Matching a target minimum optical phonon frequency within crystals of space group I-4 that contain arsenic

Which of 8 crystals of space group I-4 that contain arsenic has a minimum optical phonon frequency of 39.8 cm⁻¹ within 2.0 cm⁻¹? The minimum optical phonon frequency is calculated with GFN1-xTB in tblite, one candidate at a time. Values of volume per atom for all candidates, taken from earlier calculations, are as follows.

```
candidate  volume per atom (Å³)
Ga4SbAs5                 25.230
AlGa4As5                 23.550
Al4GaAs5                 22.133
Al4As2PN                 18.625
Al5As4P                  21.570
Al5AsP4                  21.437
In5As4P                  27.753
Ga5As4P                  23.694
```

Among crystals of space group I-4 that contain arsenic, a larger volume per atom has mostly gone with a lower minimum optical phonon frequency in earlier results. The choice is guided by this.

1. For the first candidate, Al5As4P, the minimum optical phonon frequency is 88.7 cm⁻¹.
2. Being too high, the result calls for a larger volume per atom. In5As4P, with 27.753 Å³, gives 40.0 cm⁻¹.

The search therefore ends here, with this crystal as the one sought.